### Matching a wanted band gap within crystals that contain nitrogen

The task is to find a band gap of 0.636 eV, within 0.100 eV, among 13 crystals that contain nitrogen. Candidates are calculated one at a time using LDA in SIESTA. The crystal structures had been relaxed with PBEsol before these calculations.

The known mean atomic mass of all candidates is listed in the following table.

```
candidate         mean atomic mass (u)
ScAlIn2N4 (Pm)                      45
Ti2Nb2CN3 (Pmmm)                    42
Y2InN3 (Immm)                       56
ZrMoN2 (P-3m1)                      54
YAl2GaN4 (P2/m)                     34
Al2BN3 (Cmc2_1)                     18
TiMoN2 (P-3m1)                      43
ScGaN2 (Pmc2_1)                     36
MgGeN2 (Pna2_1)                     31
Y3AlN4 (R-3m)                       44
TaNb2N3 (P-6m2)                     68
ScInC3N6 (R3c)                      25
Fe5SnN6 (C2/m)                      40
```

Among crystals that contain nitrogen, a higher mean atomic mass has mostly gone with a smaller band gap in earlier results, and the search uses this as a guide.

1. The calculation for Fe5SnN6, the first candidate, yields a band gap of 0.000 eV.
2. To raise the value, the next candidate has a lower mean atomic mass. This is YAl2GaN4 at 34 u, giving 0.626 eV.

With this, the crystal that was looked for is found.